For Si3N4 (P6_3/m), the share of Si replaced by Sn is sought at which the lattice parameter a equals 7.62 Å to within 0.06 Å. The runs are done with r2SCAN in VASP 6.6.1. The available settings are limited to 0, 16.7, 50, 83.3 and 100 %.

A first calculation at 16.7 % yields 7.79 Å.

With the result too high and only one run so far, a second is made at 0 %: 7.60 Å.

The target of 7.62 Å is met within the tolerance, and the search is complete.